### A search over biaxial strain in the (0001) plane for a target volume per atom in MoSe2 (P6_3/mmc)

We want to find the biaxial strain in the (0001) plane at which MoSe2 (P6_3/mmc) has a volume per atom of 20.4 Å³, to within 0.1 Å³. The calculations are done with MACE-MPA-0+D3(BJ) in MACE. In this protocol, the allowed settings are fixed to -1.5, -0.75, 0, +0.75 and +1.5 %. Intermediate settings cannot be run.

We start at +0.75 % and obtain 20.6 Å³.

Known from physics: stretching a crystal usually gives it more volume. With the current value too high, the search moves to -0.75 % and obtains 20.1 Å³.

A straight line through the two latest points gives about +0.15 %. We run the nearest available setting, 0 %, and get 20.4 Å³.

That is close enough to the target, and no further run is needed.